A target net spin moment per atom in crystals that contain cobalt

Out of 11 crystals that contain cobalt, we want the one with a net spin moment per atom of 1.82 μB, give or take 0.07 μB. Each candidate gets its own PBEsol run in VASP. First, the volume per atom of each candidate. These come from earlier calculations.

```
candidate    structure  volume per atom (Å³)
Co2Ni2Pd3Pt       Amm2                 12.70
Fe2Co2NiPt3       I4mm                 12.55
Hf5Co4Ni        P4/mmm                 15.02
Mn3Co2PtSb3       P3m1                 16.81
Cd3CoO4          Pm-3m                 12.24
Ti5Co11           P4mm                 11.50
Fe6CoNi         P4/mmm                 11.02
FeCo3             C2/m                 10.58
Fe2CoNi4Pt        Pmmm                 11.25
Al2CoCu3          R-3m                 14.30
CoPt4             I4/m                 14.26
```

In crystals that contain cobalt, earlier results link the two the other way round. A larger volume per atom mostly means a smaller net spin moment per atom. We let that steer the choice.

Start with Cd3CoO4. It comes out at 0.38 μB.

That's below the target. We go for a smaller volume per atom: FeCo3, with 10.58 Å³. Result: 1.80 μB.

Target met. FeCo3 gives 1.80 μB, after two runs in total.